**A target shear modulus among crystals that contain niobium**

The question now is which of 14 crystals that contain niobium has a shear modulus of 90 GPa, to within 6 GPa. I calculate the shear modulus with PET-OMAD-S in UPET 0.3.1, one candidate at a time. Here is the formation energy of each candidate, as found in earlier calculations.

```
candidate          formation energy (eV/atom)
Ti4TaNbRu6 (Amm2)                      −0.587
NbMo3N4 (C2/m)                         −0.767
NbV2Si6 (C222)                         −0.595
Ta5NbN6 (P-6)                          −1.322
Ta2NbMoC2 (P3m1)                       −0.509
Hf3TiNb2N6 (C2/m)                      −1.693
Ta2NbC3 (I4/mmm)                       −0.672
NbVN2 (Pmm2)                           −1.314
NbCu (P4/mmm)                           0.076
TaNbP2 (R-3m)                          −0.593
TaNbSi2 (R-3m)                         −0.206
TaNb2MoC2 (P3m1)                       −0.484
TaNbP2 (Pc)                            −1.067
Ti7NbN8 (C2/m)                         −1.867
```

For crystals that contain niobium, I know from earlier results that the shear modulus mostly falls as the formation energy rises. Where I need a lower shear modulus, I pick a candidate whose formation energy is higher. To begin, I calculate NbVN2 and obtain a shear modulus of 208 GPa. Since the value lies above the target, I choose a crystal with a higher formation energy. This is NbCu (0.076 eV/atom), which gives 54 GPa. A linear estimate from the last two runs gives a formation energy of about −0.249 eV/atom. The closest candidate still available is TaNbSi2, at −0.206 eV/atom, and it comes out at 52 GPa. The result for TaNbSi2 moved away from the target, against the rule of thumb, so the formation energy is not all that matters. I carry on with the search. Since the value lies below the target, I choose a crystal with a lower formation energy. This is NbV2Si6 (−0.595 eV/atom), which gives 128 GPa. Drawing a straight line through the two latest points, I expect the target at a formation energy of about −0.400 eV/atom. I take TaNb2MoC2, at −0.484 eV/atom, the nearest one left, and obtain 82 GPa. The value falls short, so I look for a lower formation energy and pick Ti4TaNbRu6, at −0.587 eV/atom. Its result is 89 GPa. That is within the tolerance, so this is the crystal I was looking for.